The question addressed here is what biaxial strain in the (010) plane gives SrTiAl2O6 (Imm2) a band gap of 2.15 eV, within 0.01 eV. It is answered by a sequence of PBE calculations in SIESTA. Calculations are available only at the following settings: -3, -2, -1 and 0 %.

A first calculation at 0 % returns 2.09 eV.

At the extreme setting used first, the value was too low. This leaves only the settings on one side to be tried. The run at -2 % gives 2.15 eV.

The deviation from the target is within the tolerance, and the search stops here.